# Search of crystals that contain scandium for a specified value of band gap

Calculations with PBE in CP2K 2026.2 are carried out on 13 crystals that contain scandium, one at a time, to find one with a band gap of 3.26 eV, within 0.10 eV. The geometries were taken from an earlier relaxation carried out with PBEsol.

The mean atomic mass is already known for each candidate and is listed in the following table.

| candidate | structure | mean atomic mass (u) |
|---|---|---|
| Sc4InN5 | C2/m | 36 |
| ScInSiGeO7 | P1 | 34 |
| Y3Sc2InN6 | P3m1 | 46 |
| Y3ScO6 | P3m1 | 41 |
| ScGaO3 | C2/m | 33 |
| Sc2TeSeO | P1 | 62 |
| BaScIr6Si4 | P6/mmm | 121 |
| Ca2ScNbO6 | I4/m | 31 |
| Sc6AlInN8 | Cm | 33 |
| ScGa3B3 | R3m | 41 |
| Sc2Zn2AlGaO8 | Pm | 32 |
| SrSc2NbO6 | R32 | 37 |
| ScHfCo4 | F-43m | 77 |

In earlier results for crystals that contain scandium, those with a higher mean atomic mass have mostly shown a smaller band gap. The search makes use of this relation when selecting candidates.

For ScGa3B3, the first crystal considered, the calculation gives 0.00 eV. The value lies below the target. The search therefore moves to Ca2ScNbO6, whose mean atomic mass of 31 u is lower, and obtains 3.25 eV. With this result the search is complete after two runs. The crystal matches 3.26 eV within the tolerance.